For TiAl2 (Cmmm), we look for the biaxial strain in the (001) plane that brings the volume per atom to 14.84 Å³, within 0.04 Å³. Each run uses PET-OMAD-S in UPET 0.3.1. The runs are limited to -3.6, -2.4, -1.2 and 0 %, and nothing in between.

Our first try is at 0 %, and it comes out at 15.55 Å³. Right now we are too high. Here the physics helps: stretching a crystal usually gives it more volume. That points us to -1.2 %, which gives 15.30 Å³.

A straight line through the last two runs hits the target at about -3.4 %. The nearest setting we can use is -3.6 %, and it gives 14.82 Å³. This one lands close enough to 14.84 Å³, inside the tolerance, and the search ends.